Share of Si replaced by Ge needed for a given entropy at 298 K in NiSi2 (fluorite)

Calculations with PBEsol, run in VASP 6.6.1, were used to find the share of Si replaced by Ge that brings the entropy at 298 K of NiSi2 (fluorite) to 22.0 J/(K·mol of atoms), allowing a deviation of 0.6 J/(K·mol of atoms). Calculations for this entry are available only at 0, 37.5, 50, 75 and 100 %.

A first calculation at 100 % returns 33.3 J/(K·mol of atoms). Too high at the extreme setting, so the next run moves inward. At 75 % the result is 30.3 J/(K·mol of atoms).

By a linear estimate from the last two runs, the target should lie near 6 %. Using the closest available setting, 0 %, gives 21.6 J/(K·mol of atoms). This result lies within the tolerance, and the search ends.